Finding a crystal with a chosen electron affinity among films with (11-20) faces

The search covers 12 films with (11-20) faces. Its aim is an electron affinity of 3.076 eV, within 0.070 eV. Each step is one calculation with PBE0 in the unnamed plane-wave code. The crystal structures had been relaxed beforehand with PBE.

The band gap of every candidate is known from earlier calculations. It is listed below.

| candidate | crystal structure | film | band gap (eV) |
|---|---|---|---|
| Ga5As2P3(11-20) | R3m | 7.9 Å | 2.510 |
| KYF4(11-20) | R-3m | 8.1 Å | 8.980 |
| Al2Ga2SbAs3(11-20) | R3m | 10.4 Å | 1.842 |
| Sc2SeC(11-20) | R3m | 5.7 Å | 2.094 |
| Zn2Cd2Te3Se(11-20) | R3m | 11.1 Å | 2.721 |
| Ga3InSb4(11-20) | R3m | 11.2 Å | 1.613 |
| In2CS(11-20) | R3m | 5.8 Å | 1.660 |
| MgTiO3(11-20) | R-3 | 10.2 Å | 5.268 |
| MgAlInO4(11-20) | R3m | 8.3 Å | 3.994 |
| Ga2InAs2P(11-20) | P3m1 | 6.2 Å | 1.713 |
| Cd3Hg2SeS4(11-20) | R3m | 8.5 Å | 2.649 |
| Si5Sn(11-20) | P3m1 | 8.0 Å, H-capped | 2.482 |

For films with (11-20) faces, the band gap and the electron affinity tend to move in opposite directions. A larger band gap usually means a smaller electron affinity. The search uses this pattern.

The first candidate is Ga5As2P3(11-20). Its electron affinity comes out as 3.462 eV. This is above the target. The next candidate should have a larger band gap. The choice is Zn2Cd2Te3Se(11-20) (2.721 eV), which gives 3.456 eV. The value is too high. The search moves to a larger band gap. For MgAlInO4(11-20), with 3.994 eV, the result is 3.075 eV. With this result the search is complete after three runs. This crystal is the answer.